**Selection of a crystal with a given effective hole mass from crystals of space group P3m1**

An effective hole mass of 0.5 mₑ, to within 0.1 mₑ, is sought among 13 crystals of space group P3m1. One candidate at a time is calculated with LDA in SIESTA. The crystal structures were relaxed beforehand with rev-vdW-DF2.

The table below lists the candidates together with their band gap, as obtained in earlier calculations.

\begin{tabular}{lr}
\hline
candidate & band gap (eV) \\
\hline
ScGe2SbTe5 & 0.398 \\
ZrSnSe2S2 & 0.488 \\
HfSn2Se4S2 & 0.305 \\
GaB3P2N2 & 0.621 \\
W2TeSe3 & 0.847 \\
Mo2TeSe3 & 0.678 \\
W2Mo2Te3Se5 & 0.455 \\
ScGe2SbS5 & 0.762 \\
AlB5P2N4 & 0.732 \\
AlB3P2N2 & 0.624 \\
Sc2GeSb2Te7 & 0.450 \\
W3MoTeSe7 & 0.690 \\
WMoTe2S2 & 0.447 \\
\hline
\end{tabular}

Earlier results for crystals of space group P3m1 show that a larger band gap mostly goes with a larger effective hole mass. This is used to guide the choice of candidates.

The search is begun with Mo2TeSe3, for which 1.2 mₑ is obtained. Too high a value calls for a smaller band gap, and ScGe2SbTe5, with 0.398 eV, is calculated next, yielding 0.1 mₑ. A straight line through the last two results puts the target at a band gap of about 0.500 eV. Of the candidates left, ZrSnSe2S2 comes nearest, at 0.488 eV. It gives 0.6 mₑ. The crystal looked for is thus identified, its result matching the target of 0.5 mₑ.